Among 10 crystals that contain titanium, one with a band gap of 1.8 eV within 0.1 eV is the goal. We compute the band gap candidate by candidate with PBE+U in GPAW. All calculations start from structures that PBEsol had already relaxed.

The table below lists the mean atomic mass of each candidate, which is already known.

```
candidate               mean atomic mass (u)
Ti2TaVSe8 (Cmm2)                        79.9
TiO2 (rutile)                           26.6
TiTa2RuPb4O12 (I4/mmm)                  76.6
Ti2TaVO8 (Cmm2)                         38.0
TiBiO3 (P4mm)                           61.0
TiFe2BiO6 (R3)                          46.5
Ti2ZnNiO6 (R3)                          31.6
Ti2TaVS8 (Cmm2)                         48.7
Ti2SnPbO6 (Fm-3m)                       51.8
LaTi2FeO6 (I-42m)                       38.6
```

The search draws on a trend among crystals that contain titanium: in earlier results, those with a higher mean atomic mass mostly show a smaller band gap.

For the first candidate, Ti2TaVO8, the calculation gives 0.8 eV. That is too low, so the next candidate has a lower mean atomic mass: TiO2, at 26.6 u. It gives 1.8 eV. With this result, the search has found the crystal it looks for.